### Search over biaxial strain in the (001) plane for a set mean nearest-neighbour distance in Si2GeN4 (Pm)

This search looks for the biaxial strain in the (001) plane giving Si2GeN4 (Pm) a mean nearest-neighbour distance of 1.7621 Å, with a tolerance of 0.0010 Å. Each run is a PET-OMat-S calculation in UPET. Only -2, -1, 0, +1 and +2 % are on offer as run settings.

Starting at 0 %, the result is 1.7570 Å.

Because stretching a crystal usually moves its atoms apart, and the current value is too low, +2 % is the setting to try next. It gives 1.7672 Å.

A straight line through the last two runs reaches the target at about +1.0 %. The nearest setting available is +1 %, which gives 1.7620 Å.

That is near enough to 1.7621 Å. Search finished after three runs.

For the record, every run described above, oldest first:

| strain (%) | mean nearest-neighbour distance (Å) |
|---|---|
| 0 | 1.7570 |
| 2 | 1.7672 |
| 1 | 1.7620 |